Here we search for the biaxial strain in the (0001) plane that brings the density of ZnCdO2 (P3m1) to 6.044 g/cm³ within 0.007 g/cm³, using SevenNet-0 in SevenNet 0.13.0. Keep in mind that runs are possible only at -1.5, -1, -0.5 and 0 %.

Our first calculation is at -1.5 %. It gives 6.060 g/cm³.

The current value is too high, and since stretching a crystal usually lowers its density, we choose -1 % for the next run. It yields 6.026 g/cm³. The settings -1.5 % and -1 % are neighbours, and 6.044 g/cm³ lies between their results. Since neither is close enough, we report -1.5 % as the nearest, with 6.060 g/cm³. A straight line between the two results would give 6.044 g/cm³ at about -1.26 %.